### Finding the biaxial strain in the (0001) plane at which LuInPd (P-62m) reaches a target in-plane stress

The task is to find the biaxial strain in the (0001) plane at which LuInPd (P-62m) has an in-plane stress of -1.4 GPa, to within 0.3 GPa. Calculations with r2SCAN, performed in the unnamed code, provide the answer. Runs are available at -2, -1, +1 and +2 % and at no other settings.

The first run, at +2 %, gives 2.4 GPa. It is known that more stretching needs more tensile stress. With the present value too high, the search therefore continues with -1 %, and the result is -1.5 GPa. This result lies within the tolerance of the target, and the search ends here. An interpolation between the runs places the exact value of -1.4 GPa at about -0.92 %.